We searched 12 films that contain nitrogen for an electron affinity of 3.5 eV within 0.1 eV, running PBE in GPAW on one candidate at a time.

Earlier calculations had given the mean nearest-neighbour distance for every candidate, as listed below.

| candidate | crystal structure | film | mean nearest-neighbour distance (Å) |
|---|---|---|---|
| SiGeN2O(100) | P2_1 | 14.5 Å | 1.7053 |
| BN(110) | zinc blende | 11.5 Å | 1.5340 |
| CaHfPN(11-20) | R3m | 7.0 Å | 2.2524 |
| Al2PN(11-20) | R3m | 7.0 Å | 1.9840 |
| Sc2AlN3(10-10) | P-3m1 | 5.4 Å | 1.9464 |
| NaGeN(11-20) | P6_3mc | 9.3 Å | 2.0921 |
| Sc2AlInN4(010) | C2/m | 6.4 Å | 2.0205 |
| Ge2N2O(110) | Imm2 | 5.9 Å | 1.7902 |
| ScAlN2(100) | C2/m | 13.1 Å | 2.0903 |
| ZnGeN2(100) | Pna2_1 | 11.0 Å | 1.8765 |
| Sr4BrN2F(11-20) | – | 8 Å, Br at the surface | 2.4998 |
| InN(110) | zinc blende | 3.6 Å | 2.0661 |

Among films that contain nitrogen, earlier results had shown that the electron affinity was mostly smaller where the mean nearest-neighbour distance was larger. We used this to pick candidates.

The search began with Sr4BrN2F(11-20), at 2.0 eV. The result was below the target, so ScAlN2(100) came next, at a smaller mean nearest-neighbour distance of 2.0903 Å. It gave 3.0 eV. From a straight line through the two latest results, the target lay near a mean nearest-neighbour distance of 1.8856 Å. We took ZnGeN2(100), at 1.8765 Å, and obtained 4.4 eV. A linear estimate from the last two results gave a mean nearest-neighbour distance of about 2.0139 Å. The closest remaining candidate was Sc2AlInN4(010) (2.0205 Å), which gave 3.5 eV. This crystal was the one sought, which ended the search.